### Selection by density among crystals that contain selenium

PBE+D3(BJ) calculations in CP2K, one candidate at a time, seek a density of 3.94 g/cm³ (within 0.10 g/cm³) among 10 crystals that contain selenium.

The mean atomic mass of each candidate is already known:

| candidate | mean atomic mass (u) |
|---|---|
| Se3O4 (Pmmm) | 43 |
| Cd5TeSe2S2 (I-4m2) | 91 |
| Ga2SeS (P-6m2) | 63 |
| HgCdSe2 (P3m1) | 118 |
| Ca2TeSe (P4/nmm) | 72 |
| Cu2ZnSnSe4 (I-42m) | 78 |
| Li3PSe3S (Cm) | 40 |
| ZnSe (rock salt) | 72 |
| Zn2TeSe (Pmc2_1) | 84 |
| Na2Bi2SeO3 (Imm2) | 74 |

The choice is guided by earlier results for crystals that contain selenium: where the mean atomic mass is higher, the density is mostly higher as well.

The first candidate is Zn2TeSe, with a density of 5.45 g/cm³. This is too high, so a crystal with a lower mean atomic mass comes next: Ga2SeS, with 63 u. It gives 4.49 g/cm³. A straight line through the last two points calls for a mean atomic mass of about 51 u. Se3O4, whose mean atomic mass is 43 u, comes nearest and gives 3.93 g/cm³. The value falls inside the tolerance, so the search stops with this crystal.